Among 11 crystals that contain bromine, we look for one with a density of 5.48 g/cm³, to within 0.10 g/cm³. Each candidate is calculated in turn with MACE-MPA-0, using MACE 0.3.16.

The following table shows the mean atomic mass, which is known for every candidate.

| candidate | mean atomic mass (u) |
|---|---|
| Sn2SbBr (R-3m) | 109.77 |
| CaBr2 (rutile) | 66.63 |
| RbSe3Br (R3m) | 80.46 |
| MnSbS2Br (C2/m) | 64.14 |
| Zn2PBr (R-3m) | 60.41 |
| K2TeBrF6 (Fm-3m) | 39.97 |
| Cs2InCuBr6 (I4/mmm) | 92.36 |
| LiAg3Br4 (C2/m) | 81.27 |
| CsCaBr3 (P6_3/mmc) | 82.54 |
| Sn8Sb4BrCl3 (R-3m) | 101.44 |
| CdBiS2Br (C2/m) | 93.08 |

In earlier results for crystals that contain bromine, the mean atomic mass and the density mostly rise together: a higher mean atomic mass tends to come with a higher density. This informs which candidate we take.

The search begins with K2TeBrF6, whose density turns out to be 2.87 g/cm³.

The result falls short of the target. Next comes Cs2InCuBr6, with a higher mean atomic mass of 92.36 u, and it gives 4.33 g/cm³.

The value falls short, so we go to Sn2SbBr, whose mean atomic mass of 109.77 u is higher. We obtain 5.68 g/cm³.

From a linear estimate based on the last two results, the target lies at a mean atomic mass of about 107.19 u. The nearest remaining candidate, Sn8Sb4BrCl3 with 101.44 u, gives 5.43 g/cm³.

So this is the crystal in question, and no further candidates need to be checked.